**Screening crystals of space group P-43m by elastic constant C44**

Among 12 crystals of space group P-43m, which one has an elastic constant C44 of 30.6 GPa, to within 6.0 GPa? Each candidate is calculated in turn with GFN1-xTB, using tblite 0.8.0. From previous calculations we already know the mean nearest-neighbour distance of each candidate. These values are collected in the following table.

```
candidate  mean nearest-neighbour distance (Å)
Ga3BAs4                                 2.2884
Ge5Sn3                                  2.5430
Si3SnC4                                 1.9447
Al4AsP3                                 2.3982
B4PN3                                   1.6675
Al3GaP4                                 2.4065
Ti3SiC4                                 1.9217
NaAg3I4                                 2.8728
In4AsN3                                 2.2992
Ge7C                                    2.3069
NaAg3Cl4                                2.5648
Al4As3P                                 2.3888
```

Earlier results for crystals of space group P-43m show that those with a larger mean nearest-neighbour distance mostly have a lower elastic constant C44, and we use this to guide the choice.

1. The search begins with Al4As3P, for which the result is 41.0 GPa.
2. The value lies above the target, and the next choice is therefore Al3GaP4, with a larger mean nearest-neighbour distance of 2.4065 Å. Its result is 41.7 GPa.
3. This result for Al3GaP4 goes against the rule of thumb, moving away from the target. The mean nearest-neighbour distance is evidently not the only factor, so the search goes on. Since the value is too high, we try Ge5Sn3, whose mean nearest-neighbour distance is larger at 2.5430 Å. The result is 28.6 GPa.

This crystal meets the requirement, so no further candidates need to be checked.